At which share of In replaced by Al does the lattice parameter c of In2O3 (Pbcn) reach 5.40 Å, within 0.04 Å? We answer this with SevenNet-0 calculations in SevenNet. Only 0, 37.5, 62.5, 75 and 100 % are available as settings for the runs.

Starting at 75 %, we obtain 5.14 Å. The result falls short, and a single run does not tell us which way to move. A run at 62.5 % gives 5.22 Å. Fitting a straight line to the last two runs puts the target near 34 %. We take 37.5 %, the closest setting, which yields 5.39 Å. This lies within the tolerance, so the search stops here after three runs.

The following table collects the runs described above in the order in which they were carried out.

| share replaced (%) | c (Å) |
|---|---|
| 75 | 5.14 |
| 62.5 | 5.22 |
| 37.5 | 5.39 |